The question is at which biaxial strain in the (110) plane the mean nearest-neighbour distance of AlAs (zinc blende) reaches 2.433 Å, within 0.002 Å, and PBEsol calculations in Quantum ESPRESSO are used to find it. Only -2.4, -1.6, -0.8 and 0 % are available as settings for the runs.

At 0 %, the first result is 2.457 Å. At this point the result is too high. We know that stretching a crystal usually moves its atoms apart, so the search moves to -0.8 %, and that run gives 2.444 Å. From a straight line through the last two runs, the target should be met at around -1.48 %. The closest setting is -1.6 %, and it gives 2.432 Å. This is close enough to the target of 2.433 Å, and the search ends after three runs.